The aim is to find, among 13 crystals of space group P-6m2, a crystal whose volume per atom is within 0.7 Å³ of 20.8 Å³. Each candidate is calculated in turn with PBE in VASP.

The mean atomic mass of each candidate is already known:

| candidate | mean atomic mass (u) |
|---|---|
| Li2P | 15.0 |
| Na2HF | 16.5 |
| AlCu2 | 51.4 |
| Rb | 85.5 |
| Si3Sb2Te | 75.9 |
| Ir3Ru2 | 155.8 |
| CrSiB3 | 22.5 |
| Ta3N | 139.2 |
| WSi2C3 | 46.0 |
| ZrNbSe3 | 84.2 |
| Si2Sn | 58.3 |
| AlCu5 | 57.5 |
| Ag3Sb2 | 113.4 |

For crystals of space group P-6m2, earlier results indicate that the volume per atom is mostly larger where the mean atomic mass is higher. This guides the choice. First, CrSiB3 is calculated, giving 10.5 Å³. Being too low, the result calls for a higher mean atomic mass. WSi2C3, with 46.0 u, gives 10.9 Å³. The value falls short of the target, so Si2Sn, with a higher mean atomic mass of 58.3 u, comes next and gives 20.9 Å³. This crystal matches the target of 20.8 Å³ within tolerance and is the one sought, found after three runs.